Which of 14 phosphorus-doped crystals that contain selenium has a change in volume per atom of -1.76 %, within 0.10 %? The change in volume per atom is calculated for one candidate at a time, with r2SCAN+rVV10 in the unnamed code.

Earlier calculations give the distance to the site's neighbours for every candidate, as shown in the table.

```
candidate     crystal structure                                                            defect  mean distance to neighbours (Å)
Mo3TeSeS4                    Cm                                         P-doped, cell of 45 atoms                            2.408
Hf3WSe8                    Pmm2                                         P-doped, cell of 24 atoms                            2.523
Zr3TiTe7Se                 P3m1                                         P-doped, cell of 36 atoms                            2.539
WMo2Te4Se2                P-6m2                                         P-doped, cell of 36 atoms                            2.368
SnSb4Se7                  P-3m1                                         P-doped, cell of 48 atoms                            2.851
W4SeS7                     P3m1                                         P-doped, cell of 48 atoms                            2.405
MoSeS                     P-6m2                                         P-doped, cell of 24 atoms                            2.380
Sn4Pb2Se3S3                  Pm                                         P-doped, cell of 24 atoms                            2.865
GeSb2Te2Se2                 R3m                                         P-doped, cell of 28 atoms                            2.880
Ge4SnTe4Se                  R3m                                         P-doped, cell of 30 atoms                            2.480
Ga2In2TeSe3                  Cm  P-doped, +1% biaxial strain in the (100) plane, cell of 32 atoms                            2.434
WMoSe2S2                     Pm                                         P-doped, cell of 24 atoms                            2.412
W2Mo2Te5Se2S                 Cm                                         P-doped, cell of 24 atoms                            2.403
W2TeSe3                    P3m1                                         P-doped, cell of 24 atoms                            2.411
```

Among phosphorus-doped crystals that contain selenium, a larger distance to the site's neighbours mostly goes with a smaller change in volume per atom, according to earlier results. The search uses this to choose the next candidate.

For P-doped SnSb4Se7, the first candidate, the calculated change in volume per atom is -1.15 %. This is too high, so a crystal with a larger distance to the site's neighbours is tried next: P-doped GeSb2Te2Se2, whose distance to the site's neighbours is 2.880 Å. It gives -1.70 %. With this result, the search has found its crystal after two runs.